The question is which of 15 oxygen-doped crystals that contain nitrogen has a substitution energy of -1.92 eV, within 0.10 eV. I calculated the substitution energy for one candidate at a time, with PBE in Quantum ESPRESSO.

Here is the distance to the site's neighbours of each candidate, taken from earlier calculations.

```
candidate,crystal structure,defect,mean distance to neighbours (Å)
YScAlN3,P3m1,"O-doped, cell of 24 atoms",2.271
Si3N4,P6_3/m,"O-doped, cell of 42 atoms",1.817
TaN,NiAs type,"O-doped, cell of 36 atoms",2.260
Si2GeN4,Pm,"O-doped, cell of 28 atoms",1.886
WN,WC type,"O-doped, +1.2% biaxial strain in the (0001) plane, cell of 36 atoms",2.346
Sr2BrN,R-3m,"O-doped, cell of 28 atoms",2.676
ScZr3N4,Pm-3m,"O-doped, cell of 32 atoms",2.352
MoN,WC type,"O-doped, cell of 36 atoms",2.288
Ca2NCl,P-3m1,"O-doped, cell of 36 atoms",2.471
Ta6CN2,P-31m,"O-doped, cell of 27 atoms",2.207
Zr4C3N,R-3m,"O-doped, cell of 32 atoms",2.402
Zr3Sn3N8,R-3m,"O-doped, cell of 28 atoms",2.258
Si5Ge7N16,P1,"O-doped, cell of 28 atoms",1.935
GaInN2,R3m,"O-doped, cell of 28 atoms",2.147
YScGaN3,P3m1,"O-doped, −3% biaxial strain in the (0001) plane, cell of 24 atoms",2.319
```

Among oxygen-doped crystals that contain nitrogen, a larger distance to the site's neighbours mostly goes with a lower substitution energy. That is what earlier results show. It guided my choice here. O-doped WN came first. Its substitution energy is -0.54 eV. That is too high. So the next candidate has a larger distance to the site's neighbours: O-doped Sr2BrN, at 2.676 Å. It gives -2.78 eV. A straight line through the last two points suggests a distance to the site's neighbours of about 2.549 Å. So I took O-doped Ca2NCl, at 2.471 Å, the closest remaining match. That gives -2.60 eV. The result is below the target. I moved to a crystal with a smaller distance to the site's neighbours, O-doped ScZr3N4 with 2.352 Å. It comes out at -1.65 eV. The last two results, on a straight line, reach the target at a distance to the site's neighbours near 2.386 Å. Among the candidates left, O-doped Zr4C3N is nearest with 2.402 Å. It comes out at -1.89 eV. That matches the target of -1.92 eV. The search ends with this crystal, after five runs.